Locating the biaxial strain in the (001) plane that yields a desired mean nearest-neighbour distance for WMoO6 (P4mm)

We determine the biaxial strain in the (001) plane at which WMoO6 (P4mm) attains a mean nearest-neighbour distance of 1.845 Å to within 0.001 Å, using SevenNet-0 in SevenNet. No setting other than -2.4, -1.6, -0.8 and 0 % can be sampled.

The first run, at 0 %, gives 1.855 Å. The value obtained so far is too high. It is known that stretching a crystal usually moves its atoms apart, so the search moves to −0.8 % and obtains 1.845 Å. This lies within the tolerance, and the search ends after two runs.